At what biaxial strain in the (001) plane does the density of TaWC (C2/m) reach 16.269 g/cm³, to within 0.030 g/cm³? We answer this with calculations using MACE-MPA-0 in MACE 0.3.16. In this exercise the calculations can be carried out only at the settings -3.6, -2.4, -1.2 and 0 %, so the answer must be chosen from among these values.

Starting at 0 %, we find 15.885 g/cm³. At this stage the value is too low. It is known that stretching a crystal usually lowers its density, and so the setting -2.4 % should bring the value closer to the target. The run gives 16.250 g/cm³. That is close enough to 16.269 g/cm³ to meet the tolerance, and the search is therefore finished.